I used mBJ in VASP to find which of 17 crystals that contain boron reaches a minimum direct gap of 9.08 eV. The tolerance was 0.30 eV, and each run covered one candidate. The geometries come from an earlier relaxation with PBEsol. That is not the method behind the values here. The mean atomic mass is already known for each candidate. Here it is:

```
candidate          mean atomic mass (u)
AlBAs2 (P-4m2)                     46.9
TaBC2 (P6_3mc)                     53.9
Al4InBN6 (P3m1)                    26.5
ScAlB2N4 (Pm)                      18.7
LiGeBO4 (I-4)                      22.1
BC2N (P222_1)                      12.2
BAs (zinc blende)                  42.9
Al2InBN4 (P3m1)                    29.5
AlB3N4 (P-43m)                     14.4
ScAl2BN4 (Pm)                      20.7
In2BAsP2 (Imm2)                    62.9
NaBH4 (P4_2/nmc)                    6.3
InBO3 (R-3c)                       34.7
Al5BN6 (P3m1)                      19.1
LuBO3 (R-3c)                       46.8
InBN2 (P-4m2)                      38.4
InBN2 (P3m1)                       38.4
```

Earlier results tell us something about crystals that contain boron. When the mean atomic mass is higher, the minimum direct gap is mostly smaller. I relied on that.

LiGeBO4 came first. Its minimum direct gap is 7.44 eV. The value is too low. Next came BC2N, with a lower mean atomic mass of 12.2 u. That gives 3.28 eV. The rule of thumb doesn't hold for BC2N. Its result moved away from the target, so mean atomic mass is not the whole story. To bring the value up, I chose NaBH4, whose mean atomic mass is lower at 6.3 u. Its result was 9.14 eV. This is the one. The search among the crystals stops here.